The target is a lattice thermal conductivity at 300 K of 26.97 W/(m K) for Li2S (antifluorite), with a tolerance of 0.70 W/(m K). The pressure is varied between runs, each calculated with PBEsol in VASP. At settings other than 0, 1.5, 3 and 6 GPa, no runs could be done.

The first run, at 0 GPa, gives 13.22 W/(m K). The value from the first run is too low, and that run used the extreme setting. Accordingly, the search continues on the one remaining side with 3 GPa, which gives 19.77 W/(m K). A straight line through the last two runs reaches the target at about 6.3 GPa. The nearest available setting is 6 GPa, which gives 26.75 W/(m K). This result is close enough to the target of 26.97 W/(m K), so the search stops here, after three runs in total.